This search goes through 11 films that contain gallium one at a time, calculating the band gap with PBEsol in VASP 6.6.1, until one reaches 1.2 eV within 0.1 eV. The mean nearest-neighbour distance of each candidate is already known from earlier calculations:

```
candidate        crystal structure                     film  mean nearest-neighbour distance (Å)
AlGaSbAs(11-20)                  –   8 Å, Sb at the surface                                2.473
Al2GaP3(100)                  Imm2                    7.7 Å                                2.333
AlGaAsP(11-20)                P3m1                    5.9 Å                                2.369
Ga2AsP(100)                  P-4m2                   17.7 Å                                2.381
GaAlN2(11-20)                 R-3m                    8.8 Å                                1.963
ScAlGa2O6(100)                   –  12 Å, Sc at the surface                                1.855
AlGa2As2P(010)                Imm2                    4.0 Å                                2.350
GaSbP6(11-20)                  R3m                    7.3 Å                                2.282
CaGa(100)                     Cmcm                    5.9 Å                                2.827
Al2GaPt3(001)                    –   7 Å, Ga at the surface                                2.525
Ga2PN(100)                  Pmn2_1                    3.5 Å                                1.946
```

Going by earlier results for films that contain gallium, candidates with a larger mean nearest-neighbour distance should mostly have a smaller band gap, so the choice is made on that basis.

1. The search starts with CaGa(100), giving 0.0 eV.
2. That is too low, so next is a crystal with a smaller mean nearest-neighbour distance: Al2GaPt3(001), at 2.525 Å. It gives 0.0 eV.
3. Too low. A smaller mean nearest-neighbour distance should help, so Al2GaP3(100) (2.333 Å) comes next, giving 1.2 eV.

This meets the target of 1.2 eV, so it is the crystal in question.